### Thickness of a film with (10-10) faces required for a given minimum direct gap of InAs (wurtzite)

Calculations with PBEsol in VASP determine which thickness of a film with (10-10) faces brings the minimum direct gap of InAs (wurtzite) to 1.43 eV, within 0.05 eV. The available settings are restricted to 3.7, 7.4, 11.2 and 14.9 Å.

Run 1 is made at 7.4 Å. Result: 0.81 eV. The value is too low. With a single run the direction is unknown, so a second run follows at 3.7 Å, giving 1.40 eV. This meets the target of 1.43 eV within the tolerance, and the search is complete after two runs.